Setting the volume per atom of CuPd (CsCl type) by varying the pressure

The task is to find the pressure at which CuPd (CsCl type) has a volume per atom of 12.16 Å³, to within 0.05 Å³. Each run uses MEAM in LAMMPS. Runs can only be done at 0, 4, 8, 12 and 16 GPa. Nothing in between is available.

Starting at 0 GPa, the calculation returns 12.70 Å³. So far the result is too high. It is known that pressure lowers the volume per atom. This points to 8 GPa as the next setting, and it gives 12.18 Å³. That is close enough to the target of 12.16 Å³, so the search stops here after two runs.